Aim of these runs: find the biaxial strain in the (001) plane at which the minimum direct gap of GaP (zinc blende) comes to 1.81 eV within 0.02 eV. Method: PBEsol, program: FLEUR MaX-R8.1. Runs are possible at -2.4, -1.2, 0, +1.2 and +2.4 % only, so I have to work with those points.

First run at +2.4 %: 1.44 eV. With the first run at an end of the range and its value too low, only settings on one side remain. I tried +1.2 % and got 1.62 eV. The linear estimate from the last two runs is about -0.1 %. Nearest setting available: 0 %. Result: 1.82 eV. Done: 0 % gives 1.82 eV, close enough to 1.81 eV. Total: three runs.